For AmRbO2F2 (R-3m), the question was which biaxial strain in the (11-20) plane would bring the volume per atom to 17.33 Å³, within 0.02 Å³. Runs with PBEsol in the unnamed code were made to settle it. Calculations were limited to the settings 0, +0.75, +1.5 and +2.25 %.

The search started with a run at 0 %, which gave 17.04 Å³. At this stage the value was too low. It is known that stretching a crystal usually gives it more volume. The search therefore continued with +1.5 %, and the result was 17.34 Å³. The search was finished after two runs: at +1.5 %, the value came to 17.34 Å³.